Finding the pressure at which Co7Ir3 (P3m1) reaches a target density

We sought the pressure at which the density of Co7Ir3 (P3m1) reaches 13.77 g/cm³, within 0.02 g/cm³, using r2SCAN calculations in VASP 6.6.1. Only the settings 0, 2.5, 5 and 10 GPa are accessible in the present set of runs.

A first calculation at 2.5 GPa results in 13.66 g/cm³. At this stage the result was too low. It is known that pressure raises the density, so 5 GPa was chosen next, giving 13.78 g/cm³. The result agrees with the target of 13.77 g/cm³ within the tolerance, so the search stopped here.